Calculations with PBEsol, performed in GPAW 26.7.0, are used to determine the biaxial strain in the (001) plane at which the minimum direct gap of CuBSe2 (I-42d) equals 1.70 eV to within 0.02 eV. Within this study, a crystal can be evaluated at -4.5, -3, -1.5 and 0 % only.

A first calculation is made at 0 % and returns 1.36 eV. The initial calculation was made at an extreme setting and produced a value below the target. This leaves only settings on one side, and the search proceeds to -1.5 %, for which the result is 1.51 eV. A linear estimate from the two latest runs gives approximately -3.4 %. The nearest available setting is -3 %, where the result is 1.69 eV. This value satisfies the tolerance, and the search therefore ends.

The following table summarises all runs in the sequence in which they were performed.

```
strain (%)  minimum direct gap (eV)
0                              1.36
-1.5                           1.51
-3                             1.69
```